# Progress on screening crystals of space group I-4m2 by minimum direct gap

Among 12 crystals of space group I-4m2, we are looking for a minimum direct gap of 1.91 eV, within 0.20 eV, calculating one candidate after another with r2SCAN+rVV10 in VASP.

From previous calculations we know the formation energy for every candidate. Here they are:

\begin{tabular}{lr}
\hline
candidate & formation energy (eV/atom) \\
\hline
ZrTiGe2O8 & -2.6432 \\
ZrHfGe2O8 & -2.8855 \\
Si2CO2 & -1.7621 \\
ZrTiO4 & -3.5571 \\
AlB2PN2 & -0.7728 \\
InB2PN2 & -0.1344 \\
Sc2GeTe4 & -0.9434 \\
ZrGeO4 & -2.7307 \\
ZrHfO4 & -3.8583 \\
Ge2CO2 & -0.7969 \\
Ti2CO2 & -2.0099 \\
Sn2CO2 & -0.6140 \\
\hline
\end{tabular}

Among crystals of space group I-4m2, a higher formation energy has mostly gone with a smaller minimum direct gap in earlier results, so that is our guide here.

The first candidate is ZrHfO4, and it gives 4.85 eV. That is too high, so we moved to a crystal with a higher formation energy: Si2CO2, at -1.7621 eV/atom. It gives 3.28 eV. The value is too high, so we went for Ge2CO2, which has a higher formation energy of -0.7969 eV/atom. It gives 1.87 eV. That matches the target of 1.91 eV, so this crystal is our answer and the search is done.